## Matching a wanted volume per atom across crystals that contain indium

Which of 12 crystals that contain indium has a volume per atom of 32.1 Å³, within 0.6 Å³? We calculate the volume per atom for one candidate at a time, with PET-OMat-S in UPET 0.3.1.

Each candidate comes with a known mean atomic mass, listed below.

\begin{tabular}{lrr}
\hline
candidate & structure & mean atomic mass (u) \\
\hline
Ga2In3Sb3As2 & Imm2 & 100 \\
In8Sb7As & R3 & 115 \\
Al3InAs3P & Pm & 56 \\
InMo7 & Im-3m & 98 \\
Al3InAsP3 & Cm & 45 \\
AlIn3As2P2 & Cm & 73 \\
MgIn2Sn & Cmmm & 93 \\
InCoCuSb & Pmn2\_1 & 90 \\
AlIn3Sb4 & Cm & 107 \\
AlGaIn2Se4 & I222 & 80 \\
Mg2InTl & F-43m & 92 \\
Ga5InSbAs2P3 & Pm & 69 \\
\hline
\end{tabular}

For crystals that contain indium, earlier results link the two properties: when the mean atomic mass is higher, the volume per atom is mostly larger. We choose candidates with this in mind.

The first candidate is AlGaIn2Se4. Its volume per atom comes out as 26.4 Å³. This is too low. So we pick a crystal with a higher mean atomic mass: InMo7, with 98 u. It gives 16.3 Å³. Here the guide does not hold. InMo7 moves away from the target, so the mean atomic mass is not the whole story. We go on. We need a higher value, so we move to a higher mean atomic mass. In8Sb7As has 115 u and gives 32.2 Å³. This crystal fits the target of 32.1 Å³. We end the search here.